## Selection of crystals of two elements by density

Calculations with SevenNet-l3i5 in SevenNet 0.13.0 are made, one candidate after another, to find which of 10 crystals of two elements reaches a density of 14.898 g/cm³ within 0.400 g/cm³.

Each candidate is listed below with its mean atomic mass, a quantity already known:

| candidate | mean atomic mass (u) |
|---|---|
| PdSe (P4_2/m) | 93 |
| Si5Sn3 (Pm) | 62 |
| AlF3 (ReO3 type) | 21 |
| W3Mo (Immm) | 162 |
| CoW (R-3m) | 121 |
| Zr3P4 (I-43d) | 57 |
| VPd3 (I4/mmm) | 93 |
| MgTe (NiAs type) | 76 |
| Ga2Pt (P4/mmm) | 112 |
| Nb3Sn (Pm-3n) | 99 |

Among crystals of two elements, a higher mean atomic mass has generally gone together with a higher density in earlier results, and the search makes use of this.

The first candidate is W3Mo, for which the density comes out as 16.650 g/cm³.

Since the value is too high, CoW is calculated next, its mean atomic mass (121 u) being lower. The result is 14.993 g/cm³.

The search thus ends with this crystal, whose value matches the target of 14.898 g/cm³ within the tolerance.